Exercise: at which biaxial strain in the (001) plane does the maximum zone-centre phonon frequency without LO shift of SiO2 (rutile) reach 937 cm⁻¹, within 3 cm⁻¹? We answer this with calculations using PBEsol in Quantum ESPRESSO. A calculation is possible at -0.75, 0, +0.75 and +1.5 %, but at no other setting.

At 0 %, the first calculation gives 927 cm⁻¹.

The value is below the target. We do not yet know the direction. A second run at +0.75 % gives 912 cm⁻¹.

Draw a straight line through the last two results. It meets the target near -0.50 %. We run at -0.75 %, the closest setting. The result is 942 cm⁻¹.

Compare the neighbouring settings -0.75 % and 0 %. One result lies above 937 cm⁻¹ and one below. Neither is within the tolerance, so no setting fits. The nearer result belongs to -0.75 %: 942 cm⁻¹. A straight line between them meets the target at about -0.50 %.